**Screening crystals of space group Pm-3m for a given electronic permittivity**

This section looks for a crystal among 11 crystals of space group Pm-3m whose electronic permittivity is 3.3, give or take 0.1. Candidates are calculated one by one with LDA in Quantum ESPRESSO 7.5. From earlier calculations, we have the following values of band gap for the candidates.

```
candidate,band gap (eV)
Ba3CdF8,4.48
BaCd3F8,3.24
Ba3PbSe4,1.49
Li4IBr3,4.81
Li4I3Br,3.96
Al3InN4,1.85
Na3ClO,2.16
Sr4TeS3,1.85
Li3ClO,4.69
Li4H3I,3.43
Li4HI3,3.36
```

For crystals of space group Pm-3m, a larger band gap has mostly gone along with a lower electronic permittivity in earlier results. That trend guides which candidate to try. Our first calculation, for Li4I3Br, yields 4.3. With the result above the target, we try Li3ClO, whose band gap of 4.69 eV is larger. Its result is 3.3. That makes it the crystal the search was after, and it ends after two runs.